Task: among 9 crystals of four elements, find one with a shear modulus of 205.55 GPa, within 5.00 GPa. Method: MACE-MPA-0. Program: MACE. One candidate per run.

For each candidate, earlier calculations provide the volume per atom. These values are listed below.

| candidate | structure | volume per atom (Å³) |
|---|---|---|
| TiTaNbC3 | P3m1 | 10.9 |
| La2AlPtSi2 | Imm2 | 22.8 |
| Hf2TeSO2 | P2_1 | 16.8 |
| VW2SiGe5 | Cm | 14.9 |
| Ba3RhSbO7 | I4mm | 15.8 |
| Al4Sb2AsP | R3m | 25.5 |
| Y2Mn2AlSb | Amm2 | 21.5 |
| TaAlW4Mo2 | P4/mmm | 16.0 |
| Zr2Hf4CN5 | Cm | 11.9 |

For crystals of four elements, earlier results link volume per atom and shear modulus. A larger volume per atom mostly comes with a lower shear modulus. The choice below follows this. The search starts with La2AlPtSi2. Result: 44.48 GPa. The last result is too low, so the search moves to a smaller volume per atom. TiTaNbC3 (10.9 Å³) gives 203.82 GPa. The result is within the tolerance. This crystal is the answer. The search took two runs.